Which of 10 crystals that contain antimony has a minimum direct gap of 0.419 eV, within a tolerance of 0.030 eV? To answer this, the minimum direct gap is computed for each candidate in turn with r2SCAN in VASP 6.6.1. The calculations rest on crystal structures obtained beforehand by relaxation with r2SCAN+D3(BJ). The following table lists the candidates together with their mean atomic mass, which is already known.

\begin{tabular}{lrr}
\hline
candidate & structure & mean atomic mass (u) \\
\hline
Sb4Te5Se & Cm & 120.40 \\
ScSb3Te2Se4 & Cm & 98.13 \\
Bi5SbTe5Se4 & P3m1 & 141.37 \\
In2SbI & P6\_3mc & 119.58 \\
BiSbS3 & Cm & 85.38 \\
BiSbTe3 & C2/m & 142.71 \\
Sb2Te3 & R-3m & 125.26 \\
Sb2Te2S & Cm & 106.16 \\
BiSb5Te9 & Cm & 131.08 \\
Sb2Se3 & Pnma & 96.09 \\
\hline
\end{tabular}

The choice of candidates rests on earlier findings for crystals that contain antimony, according to which their mean atomic masses and minimum direct gaps mostly vary in opposite directions.

The search begins with In2SbI, for which the calculation gives 1.125 eV.

The value lies above the target. The next candidate is therefore BiSbTe3, with a higher mean atomic mass of 142.71 u, and its calculation yields 0.428 eV.

This crystal thus satisfies the condition of the search, which ends here.